Among 11 crystals of space group P6/mmm, one with a longitudinal speed of sound of 4.61 km/s, within 0.10 km/s, is sought. The longitudinal speed of sound is calculated for one candidate at a time at the MACE-MPA-0 level with MACE 0.3.16.

Values of the mean nearest-neighbour distance from earlier calculations are given below for all candidates.

| candidate | mean nearest-neighbour distance (Å) |
|---|---|
| LaAl3Pd2 | 2.752 |
| LaGa2 | 2.787 |
| RhPb | 2.811 |
| TiCu2 | 2.504 |
| ScFe5 | 2.495 |
| LaNi3B2 | 2.302 |
| BaGe5 | 2.796 |
| HfB2 | 2.053 |
| BaSrPt10 | 2.788 |
| YIr5 | 2.718 |
| In2Ni3Sn | 2.635 |

In previous results for crystals of space group P6/mmm, the mean nearest-neighbour distance and the longitudinal speed of sound tend to move in opposite directions, so a larger mean nearest-neighbour distance is taken to indicate a lower longitudinal speed of sound when candidates are selected. A value of 3.98 km/s is obtained for BaSrPt10, the first candidate. Since this result is too low, a crystal with a smaller mean nearest-neighbour distance is selected next: In2Ni3Sn, with 2.635 Å, which gives 4.56 km/s. This crystal is therefore the one sought, and the search was ended after two runs.